Finding the strain along [100] under uniaxial stress that gives B2SbAs (Cm) a target mean nearest-neighbour distance

At which strain along [100] under uniaxial stress does the mean nearest-neighbour distance of B2SbAs (Cm) reach 2.133 Å, within 0.001 Å? We answer this with r2SCAN calculations in VASP. Only 0, +1, +2 and +3 % can be chosen as settings for a run.

The first run, at 0 %, gives 2.126 Å. At this point the value is too low. Recall that stretching a crystal usually moves its atoms apart. Following this, we move to +1 %, which gives 2.130 Å. The linear estimate from the two latest results is about +1.8 %. The closest setting to that is +2 %, which gives 2.133 Å. With this, we are within the tolerance of the target, and no further runs are needed.